The task is to find the biaxial strain in the (110) plane at which KZnF3 (cubic perovskite) has a volume per atom of 13.57 Å³, within 0.03 Å³, using PBEsol in SIESTA. Calculations are available only at -1.2, 0, +1.2 and +2.4 %.

The first run, at +2.4 %, gives 13.78 Å³. The value so far is too high. Since stretching a crystal usually gives it more volume, the next setting is 0 %, which gives 13.39 Å³.

By a straight line through the last two points the target lies at about +1.1 %. The run at +1.2 %, nearest to it, gives 13.58 Å³. The result is within the tolerance, and no further run is needed.